Which of the crystals of space group R-3m reaches the wanted minimum direct gap?

We search 11 crystals of space group R-3m for one with a minimum direct gap of 1.72 eV, within 0.10 eV, and calculate each candidate in turn with PBE0@PBE in GPAW. We take the structures from an earlier relaxation with r2SCAN. For each candidate we already know the mean atomic mass, as listed below.

```
candidate   mean atomic mass (u)
Na3Ag3As2                   67.8
RbNbN2                      51.6
GaAs                        72.3
YSF                         46.7
KInS2                       54.5
K4CdP2                      47.2
RbTaN2                      73.6
Zn2Al3InO8                  32.5
NaN3                        16.3
LiNbN2                      32.0
ZrSiO4                      30.6
```

For crystals of space group R-3m, earlier results link a higher mean atomic mass to a smaller minimum direct gap in most cases, and we pick candidates accordingly. For RbNbN2, the first candidate, we get 3.13 eV. Since the value is too high, we try Na3Ag3As2, which has a higher mean atomic mass (67.8 u). It gives 1.68 eV. The search therefore ends with this crystal as the one we are looking for.